Which of 12 crystals of space group I4_1/amd has a maximum zone-centre phonon frequency without LO shift of 974.3 cm⁻¹, within 30.0 cm⁻¹? To find out, I calculated the maximum zone-centre phonon frequency without LO shift for one candidate at a time. I used PBEsol in GPAW 26.7.0.

For all candidates, the mean atomic mass is already available. The following table lists it.

```
candidate,mean atomic mass (u)
Sn,118.71
Ge,72.63
HgCl,118.02
ZrSiSe4,72.53
AgCl,71.66
AuCl,116.21
InPO4,34.96
TiO2,26.62
NbBO4,27.95
SiGe2,57.78
Sb,121.76
NaReO4,45.53
```

The choice of candidate follows earlier results. For crystals of space group I4_1/amd, the maximum zone-centre phonon frequency without LO shift mostly falls as the mean atomic mass rises.

1. The first crystal to be calculated is Sb. It gives 107.8 cm⁻¹.
2. The last result is below the target. So I looked for a lower mean atomic mass. NbBO4 has a mean atomic mass of 27.95 u and gives 975.8 cm⁻¹.

This crystal meets the target. No further candidates need to be checked.